For CdS (wurtzite), we searched for the biaxial strain in the (10-10) plane yielding an in-plane stress of -1.498 GPa within 0.200 GPa, with each run calculated at the PBEsol level in Quantum ESPRESSO. Runs can be carried out only at -2, -1, +1 and +2 %, with no intermediate settings.

A first calculation at +2 % gives a value of 1.585 GPa. So far the value is too high. It is known that more stretching needs more tensile stress, and the search therefore continues with +1 %, for which we obtain 0.821 GPa. A straight line through the last two runs reaches the target at about -2.0 %. The nearest available setting is -2 %, which gives -1.588 GPa. Since this is within the tolerance, the search is complete after three runs.

The following table gathers the complete set of runs from the preceding discussion, ordered as they were made.

```
strain (%)  in-plane stress (GPa)
2                           1.585
1                           0.821
-2                         -1.588
```